Mean nearest-neighbour distance of Ga2O3 (C2/m) as a function of biaxial strain in the (001) plane

Target: mean nearest-neighbour distance of Ga2O3 (C2/m) equal to 1.8926 Å ± 0.0009 Å, varying the biaxial strain in the (001) plane. Method: MACE-MPA-0, run in MACE. Only the settings -1.6, -0.8, 0, +0.8 and +1.6 % can be computed.

The first run, at 0 %, gives 1.8855 Å. It is known that stretching a crystal usually moves its atoms apart. With the present value too low, the next run uses +0.8 % and gives 1.8889 Å.

The linear estimate based on the last two runs is +1.67 %. At +1.6 %, the nearest setting available, the result is 1.8926 Å. The tolerance is met, and no further runs are needed. The search took three runs.